Among 9 barium-doped crystals, one with a change in volume per atom of 3.41 %, within 0.08 %, is sought. Candidates are calculated one at a time with MACE-MPA-0 in MACE.

Earlier calculations give the distance to the site's neighbours of each candidate, as listed below.

| candidate | crystal structure | defect | mean distance to neighbours (Å) |
|---|---|---|---|
| LaCrO3 | R-3c | Ba-doped, cell of 40 atoms | 2.80 |
| SrGa2H2 | P-3m1 | Ba-doped, cell of 40 atoms | 2.67 |
| KZnP | P6_3/mmc | Ba-doped, −1% biaxial strain in the (0001) plane, cell of 24 atoms | 3.47 |
| Y6ScInN8 | C2/m | Ba-doped, cell of 32 atoms | 2.65 |
| LaTaO4 | Cmc2_1 | Ba-doped, cell of 24 atoms | 2.83 |
| LaSb | rock salt | Ba-doped, cell of 32 atoms | 3.41 |
| LaIrSi3 | I4mm | Ba-doped, cell of 25 atoms | 3.33 |
| SrHfP2 | R-3m | Ba-doped, cell of 28 atoms | 3.08 |
| Sr3CaSe4 | Pm-3m | Ba-doped, cell of 32 atoms | 3.20 |

Earlier results for barium-doped crystals show that those with a larger distance to the site's neighbours mostly have a smaller change in volume per atom, and this guides the choice.

First up is Ba-doped LaIrSi3, with a result of 1.32 %. Since the value is too low, Ba-doped LaCrO3 follows, with its smaller distance to the site's neighbours of 2.80 Å. The result is 0.41 %. Ba-doped LaCrO3 goes the wrong way, which shows that distance to the site's neighbours is not all that matters. The search continues from here. Since the value is too low, Ba-doped Y6ScInN8 follows, with its smaller distance to the site's neighbours of 2.65 Å. The result is 3.40 %. This crystal meets the target within the tolerance, which ends the search.